We want to find, among 14 crystals of four elements, one whose transverse speed of sound is 3.82 km/s to within 0.08 km/s. Each candidate is calculated in turn with PBE in the unnamed plane-wave code.

The mean atomic mass is already known for every candidate and is listed below.

```
candidate            mean atomic mass (u)
Ti4Co4Sb3As (P-43m)                 72.28
HfTi2PbO6 (P4/mmm)                  57.74
Y2SiGeO7 (Cm)                       35.50
Li4Zn4AsP3 (P-43m)                  38.09
ZnCd3Te2Se2 (Fmm2)                 101.97
CuSnPF (P4/mmm)                     58.06
KLaZr2O6 (Fm-3m)                    45.64
Nb2ZnCdO7 (C2)                      43.24
SrCaSn2O6 (P4/mmm)                  46.11
Ca2Mg4AsN3 (Cm)                     29.43
Ca2NbBiO6 (Amm2)                    47.80
ZnCdGeO4 (Pmma)                     44.92
Sc4Se2SO3 (C2)                      41.78
LuAl2GaO6 (R3)                      39.47
```

For crystals of four elements, earlier results suggest that the mean atomic mass and the transverse speed of sound mostly move in opposite directions, so those with a higher mean atomic mass tend to have a lower transverse speed of sound. This guides the choice.

The first candidate is Sc4Se2SO3, and its transverse speed of sound comes out as 2.89 km/s. Below target. The next choice is Ca2Mg4AsN3, with a lower mean atomic mass of 29.43 u. Its result is 3.79 km/s. This crystal therefore fulfils the search, which ends after two runs.